Biaxial strain in the (10-10) plane as a means of setting the volume per atom of Sc3AlN4 (R-3m)

At which biaxial strain in the (10-10) plane does the volume per atom of Sc3AlN4 (R-3m) reach 10.49 Å³, within 0.02 Å³? Calculations with PET-MAD-S 1.6+D3(BJ) in UPET are used to answer this. Calculations are available at -0.75, 0, +0.75 and +1.5 % and at no other settings.

The search opens with a run at 0 %, which gives 10.37 Å³. With the current result too low, the next step follows from the fact that stretching a crystal usually gives it more volume. That step is +1.5 %, and its value is 10.61 Å³.

A straight line through the last two runs reaches the target at about +0.75 %. The nearest available setting is +0.75 %, which gives 10.49 Å³. This lies within the tolerance of the target, and the search ends after three runs.